Among 10 crystals of space group R3m, I looked for one with a lattice thermal conductivity at 300 K of 56.1 W/(m K) within 2.0 W/(m K), calculating the lattice thermal conductivity at 300 K with PET-MAD-S 1.6 in UPET for one candidate at a time.

Table 1 lists the transverse speed of sound of each candidate, taken from earlier calculations.

\begin{tabular}{lr}
\hline
candidate & transverse speed of sound (km/s) \\
\hline
In5SbAsP3 & 2.3 \\
GaIn6P7 & 2.6 \\
In5As3P2 & 2.2 \\
Al2GaIn2N5 & 3.9 \\
Ge2SnN4 & 4.3 \\
Al2GaIn2P5 & 3.2 \\
Al2GaIn2Sb5 & 2.2 \\
Al2GaIn2As5 & 2.6 \\
Al5As3P2 & 3.6 \\
Al3GaInSb5 & 2.3 \\
\hline
\end{tabular}

Among crystals of space group R3m, a higher transverse speed of sound has in earlier calculations mostly gone together with a higher lattice thermal conductivity at 300 K, and I relied on this to choose the next candidate.

1. I started the search with In5As3P2, whose lattice thermal conductivity at 300 K came out as 25.3 W/(m K).
2. Since the result is below the target, the next candidate was Al5As3P2, with a higher transverse speed of sound of 3.6 km/s. This gave 56.1 W/(m K).

The crystal thus meets the criterion, and the search was complete after two runs.